### Screening crystals of 5 elements by formation energy

Using PBE in VASP 6.6.1, we go through 11 crystals of 5 elements one at a time, looking for a formation energy of −2.1971 eV/atom within 0.1000 eV/atom. Each candidate's mean atomic mass is known in advance, and the table lists it.

```
candidate               mean atomic mass (u)
HfTaNbVO8 (Cmm2)                        52.6
AlIn3SbAsP2 (Pmm2)                      78.8
HfZn4Si2GeN8 (P1)                       42.6
ZrHfGeSnO8 (I-4)                        49.1
Ta4NbMoC2N4 (P3m1)                      82.7
TiTa2NbV2C4 (Pm)                        65.3
BaSrCuWO6 (I-4)                         56.8
Mn4Fe3Co4Ni4Cu (I4mm)                   57.6
Na4Ta2NbBiO12 (I4/mmm)                  47.4
KYTaAlO6 (P4mm)                         43.2
In6Sb2As2PN (P1)                        93.9
```

Earlier results give a guide for crystals of 5 elements: when the mean atomic mass is higher, the formation energy is mostly higher as well.

1. The first candidate, AlIn3SbAsP2, comes out at −0.2331 eV/atom.
2. That is too high, so next we take a crystal with a lower mean atomic mass: Na4Ta2NbBiO12, whose mean atomic mass is 47.4 u. It gives −2.2028 eV/atom.

This is the crystal we were looking for, found after two runs.